At which pressure does GaCuO2 (I4mm) reach a change in volume per atom of -5.0 %, within 0.7 %? PBE+D3(BJ) calculations in the unnamed code answer this. The available settings are 4, 8, 12 and 16 GPa, and no others.

A first run at 8 GPa yields -11.3 %.

This is too low. To find the direction, a second run at 4 GPa gives -5.3 %.

The target of -5.0 % is met within the tolerance, and the search stops here.